Pressure required for a target minimum direct gap in Pb2SeS (R-3m)

To find the pressure giving Pb2SeS (R-3m) a minimum direct gap of 0.38 eV (tolerance 0.01 eV), a series of PBE calculations was run in CP2K. Calculations are available only at the following settings: 0, 1.5, 3 and 4.5 GPa.

At 0 GPa, the calculated value is 0.46 eV. Because the first run was made at an end setting and gave a value above the target, the search can continue on one side only. The next run uses 3 GPa and gives 0.30 eV. A straight line through the last two runs reaches the target at about 1.5 GPa. The nearest available setting is 1.5 GPa, which gives 0.38 eV. The deviation from the target is within the tolerance, which ends the search.